**Elastic constant C13 of InBN2 (P-4m2) as a function of biaxial strain in the (001) plane**

Calculations in Quantum ESPRESSO 7.5 with PBEsol are used here. They should find the biaxial strain in the (001) plane at which InBN2 (P-4m2) reaches an elastic constant C13 of 159.40 GPa, within 0.40 GPa. For this search, the available settings are -1, -0.5, 0, +0.5 and +1 %. Values in between cannot be calculated.

The search begins at 0 %, with a result of 155.25 GPa. That is too low. One run does not show which way to go. So a second run follows at +1 %. It gives 151.06 GPa. Draw a straight line through the last two results. It hits the target at about -0.99 %. We run the nearest setting, -1 %, and get 159.46 GPa. That is close enough to 159.40 GPa. The search stops after three runs.